Setting the mean nearest-neighbour distance of HfTi3O8 (C222) by adjusting the strain along [100] under uniaxial stress

This search targets a mean nearest-neighbour distance of 1.9662 Å (within 0.0005 Å) for HfTi3O8 (C222) by varying the strain along [100] under uniaxial stress. All runs use SevenNet-l3i5 in SevenNet. The settings available to me were 0, +0.75, +1.5 and +2.25 %, and I have no results in between.

The initial run at 0 % gives a value of 1.9568 Å.

At this point my result was too low. It is known that stretching a crystal usually moves its atoms apart, so the next setting I chose was +0.75 %, and it yielded 1.9598 Å.

A straight line through the last two runs reaches the target at about +2.35 %. The nearest available setting is +2.25 %, which gives 1.9663 Å.

This matches the target of 1.9662 Å within the tolerance, so I stopped the search after three runs.